Searching sheets that contain selenium for a target electron affinity

Among 12 sheets that contain selenium, one with an electron affinity of 3.567 eV is sought. The tolerance is 0.070 eV. Candidates are calculated one after the other with WC in SIESTA 5.4.2. All structures had first been relaxed with PBEsol.

Earlier calculations supply the band gap. The table gives it for every candidate.

```
candidate	band gap (eV)
WSe2	1.8
WMo3Se8	1.6
GeSn2Se4S2	0.6
Ge5SnSe8S4	0.2
Ge3Sn3Se8S4	0.4
MoSe2	1.6
W3MoSe8	1.7
Sn3Se4S2	0.9
WMoSe4	1.6
BiSbTeSeS	1.0
Bi2Sb2Te2SeS3	1.1
BiSbTeSe2	0.9
```

Among sheets that contain selenium, a larger band gap mostly goes with a smaller electron affinity. Earlier results show this. The choice of candidate follows from it.

1. The search starts with MoSe2. The result is 3.851 eV.
2. That is too high. The next candidate has a larger band gap. It is WSe2, with a band gap of 1.8 eV. It gives 3.537 eV.

It matches the target of 3.567 eV. The search stops after two runs.